Question: which of 9 crystals of space group P3m1 that contain antimony reaches a density of 12.54 g/cm³, to within 0.06 g/cm³? Candidates are run one after another with PBEsol in GPAW 26.7.0.

We already have the mean atomic mass for all candidates, as shown here:

```
candidate     mean atomic mass (u)
GaSb3As4                        92
Al6SbAs5                        55
BeGeSb2                         81
Al2In4Sb3As3                    92
ScGaSb2                         90
PdPtPbSb                       158
Al3Ga3SbAs5                     66
Al3Sb2As                        67
Ca2SbCl                         59
```

For crystals of space group P3m1 that contain antimony, earlier results point to a rule: a higher mean atomic mass usually means a higher density. That guides the choice of candidates.

Starting with Al3Ga3SbAs5, we get 4.55 g/cm³.

Too low. We move to a higher mean atomic mass and try PdPtPbSb (158 u), which gives 12.53 g/cm³.

This is the crystal the search was after, found after two runs.